The pressure is varied until the band gap of CdTe (zinc blende) comes to 1.59 eV, within 0.02 eV. The runs use GLLB-SC in GPAW. The structures were relaxed with a different method, PBEsol, before these calculations. Only 0, 1.5, 3 and 6 GPa are possible as settings for the runs.

The first run, at 0 GPa, gives 1.45 eV. The first result, from a setting at the edge of the range, falls short of the target. What is left lies on one side of that setting. The run with 1.5 GPa follows, and its result is 1.58 eV. This result is close enough to the target, so no further run is needed.